At which biaxial strain in the (0001) plane does the volume per atom of CoPtSeO (R3m) reach 13.78 Å³, within 0.02 Å³? Calculations with PBEsol in Quantum ESPRESSO answer this. We are restricted to runs at -0.8, 0, +0.8 and +1.6 %.

A first run is made at 0 %, and it gives 13.47 Å³. It is known that stretching a crystal usually gives it more volume. Since the value so far is too low, this points the search toward +1.6 %, and that setting gives 13.79 Å³. No more runs are needed, since this result is within the tolerance of the target. Interpolated between the runs, the value would equal 13.78 Å³ at about +1.550 %.